The goal is a work function of 4.31 eV, within 0.05 eV. We test 13 films that contain germanium one by one, using PBEsol in the unnamed plane-wave code.

Earlier calculations provide the following values of mean nearest-neighbour distance.

```
candidate,crystal structure,film,mean nearest-neighbour distance (Å)
Th3ScSi2Ge2(010),–,"12 Å, Sc at the surface",2.8078
Mg2Ge(311),antifluorite,9.6 Å,2.6503
Pt2SiGe(001),P2_1,5.4 Å,2.3695
LaCuAuGe2(100),I-4m2,4.3 Å,2.5827
NbNiGe2(100),P4/nmm,11.0 Å,2.4743
Li4MgHg2Ge(11-20),R3m,4.6 Å,2.7063
Sr5Zn2Al3Ge5(11-20),–,"11 Å, Zn at the surface",2.6954
HfTiGe2(010),P2_1/m,9.5 Å,2.5755
TiSiGe(110),Fdd2,6.4 Å,2.5568
TiVSi2Ge2(110),F222,8.2 Å,2.4856
ScZrGa2Ge2(010),Amm2,5.8 Å,2.7648
Pt4SiGe2C(001),–,"11 Å, C at the surface",2.2009
IrRuSiGe(110),P4mm,8.2 Å,2.4989
```

Earlier results for films that contain germanium show that a larger mean nearest-neighbour distance mostly goes with a smaller work function. This guides the choice.

1. The search begins with IrRuSiGe(110), which gives 4.98 eV.
2. Too high, so a crystal with a larger mean nearest-neighbour distance is tried: Li4MgHg2Ge(11-20), at 2.7063 Å, which gives 3.54 eV.
3. The last two results suggest, by a linear estimate, a mean nearest-neighbour distance of about 2.5954 Å. LaCuAuGe2(100) is closest among those left, at 2.5827 Å. It yields 4.12 eV.
4. A straight line through the last two results puts the target at a mean nearest-neighbour distance of about 2.5422 Å. Of the remaining candidates, TiSiGe(110) comes nearest, at 2.5568 Å. It gives 4.29 eV.

It meets the target within the tolerance. The search ends after four runs.